Which of 14 crystals that contain arsenic reaches a minimum direct gap of 2.6 eV within 0.1 eV? We answer this by calculating each candidate in turn with HSE06 in the unnamed code. Before these calculations, we relax the crystal structures with PBE.

For every candidate, we know the mean atomic mass in advance, as the table shows.

| candidate | structure | mean atomic mass (u) |
|---|---|---|
| Ga2SbAs | P-4m2 | 84.0 |
| Ga4SbAsP2 | R3m | 67.2 |
| GaIn4As5 | I-4m2 | 90.4 |
| Al2AsP | P3m1 | 40.0 |
| Ba2Al4AsP3 | P2_1 | 55.0 |
| InAs | wurtzite | 94.9 |
| B2AsN | P3m1 | 27.6 |
| Al2AsP | P-4m2 | 40.0 |
| AlGa5As6 | R3 | 68.8 |
| Li4CuAgAs2 | R3m | 43.6 |
| CaLiAs | P-62m | 40.6 |
| GaIn4As2P3 | I-4m2 | 77.2 |
| Al2AsP | R3m | 40.0 |
| Ga2AsP | P-4m2 | 61.3 |

Earlier work on crystals that contain arsenic shows the minimum direct gap mostly falling as the mean atomic mass rises, so candidates with a higher mean atomic mass are expected to have a smaller minimum direct gap.

The search starts with AlGa5As6 and yields 1.1 eV.

Since the value lies below the target, we choose a lower mean atomic mass and calculate Al2AsP (P3m1) (40.0 u), which gives 2.6 eV.

With this result the search finds its crystal and stops after two runs.